# Search over share of Te replaced by Se for a target lattice parameter a in Te (Pm-3m)

The aim is to find the share of Te replaced by Se for which Te (Pm-3m) has a lattice parameter a of 3.14 Å, with a tolerance of 0.02 Å. Each run is a calculation with PBEsol in VASP. Results can be looked up for the settings 0, 25, 75 and 100 %, but not for any intermediate setting.

A first calculation at 25 % yields 3.07 Å. That is too low, and one run alone does not show which way to go, so a second run is made at 100 %. It gives 2.79 Å. The last two runs, joined by a straight line, point to about 6 %. The nearest available setting is 0 %. It gives 3.15 Å. Since this is within the tolerance, the search is complete.